Below, 10 films with (11-20) faces are examined one at a time until one has a surface energy within 0.070 J/m² of 2.602 J/m². Each surface energy is calculated with PBEsol in VASP.

The mean nearest-neighbour distance of each candidate is known from earlier calculations and is listed below.

```
candidate        crystal structure    film  mean nearest-neighbour distance (Å)
Ni2MoSi3(11-20)                R3m   5.6 Å                                 2.30
Al4CdPt(11-20)                R-3m   4.3 Å                                 2.53
V2CO(11-20)                   R-3m   7.3 Å                                 1.97
AlBSbAs(11-20)                 R3m   3.8 Å                                 2.16
YTlS2(11-20)                  R-3m   4.0 Å                                 2.67
NiSnSb2(11-20)                 R3m   6.3 Å                                 2.59
CoNiSbI(11-20)                P3m1   7.8 Å                                 2.48
MgSiAs2(11-20)                P3m1   6.0 Å                                 2.40
Al3GaSb4(11-20)                R3m  10.9 Å                                 2.65
In5BiSb4(11-20)                R3m   9.3 Å                                 2.83
```

For films with (11-20) faces, earlier results suggest that a larger mean nearest-neighbour distance usually comes with a lower surface energy, and the search follows this.

First we calculate Al4CdPt(11-20), which gives 1.152 J/m².

The value lies below the target. The next candidate, V2CO(11-20), has a smaller mean nearest-neighbour distance of 1.97 Å and yields 2.646 J/m².

That matches the target of 2.602 J/m², so this crystal is the one sought.